## Locating the strain along [110] under uniaxial stress at which HfTiN2 (P4/mmm) attains a given Fermi velocity

The strain along [110] under uniaxial stress at which the Fermi velocity of HfTiN2 (P4/mmm) attains 7.672 ×10⁵ m/s, within 0.006 ×10⁵ m/s, was located by means of PBEsol calculations in FLEUR. Runs are available at -1.6, -0.8, 0, +0.8 and +1.6 % and at no other settings.

The first calculation, at 0 %, gave 7.708 ×10⁵ m/s. With the value too high and only one run available, the direction was uncertain, so a second calculation was carried out at -0.8 %. It gave 7.720 ×10⁵ m/s. The last two results, joined by a straight line, point to about +2.40 %. A calculation at the nearest available setting, +1.6 %, gave 7.608 ×10⁵ m/s. As the target lies between the values at 0 % and +1.6 %, a calculation at +0.8 % followed. This gave 7.672 ×10⁵ m/s. With this value inside the tolerance, the search was concluded.